For Si3N4 (Fd-3m), the mean nearest-neighbour distance should reach 1.7874 Å, give or take 0.0010 Å. The setting varied is the biaxial strain in the (001) plane, and each run uses r2SCAN in VASP 6.6.1. Runs are available only at the following settings: -1.5, -0.75, 0, +0.75 and +1.5 %.

The first run, at 0 %, gives 1.8028 Å. Going to -1.5 % is the natural next step, because the value is too high and stretching a crystal usually moves its atoms apart. The run at -1.5 % gives 1.7872 Å. That is within the tolerance, so the search ends here.